Target: a band gap of 0.624 eV for AlIn2N3 (Imm2), within 0.006 eV. Variable: strain along [001] under uniaxial stress. Method: LDA in GPAW 26.7.0. The geometries had been relaxed with PBEsol before the present calculations. Runs are possible only at the following settings: -3.6, -2.4, -1.2 and 0 %.

The search starts at 0 %, which gives 0.580 eV. The first run used the outermost setting and gave a value that is too low. Only settings on one side remain, so the next run uses −2.4 %. It gives 0.637 eV. Between −2.4 % and 0 % the value crosses the target. At −1.2 % the result is 0.609 eV. No available setting meets the target. The neighbouring settings −2.4 % and −1.2 % give results on either side of 0.624 eV, both outside the tolerance. Closest is −2.4 %, with 0.637 eV. Linear interpolation between the two places the target at about −1.8 %.

All runs are collected in the following table in chronological order.

```
strain (%)  band gap (eV)
0                   0.580
−2.4                0.637
−1.2                0.609
```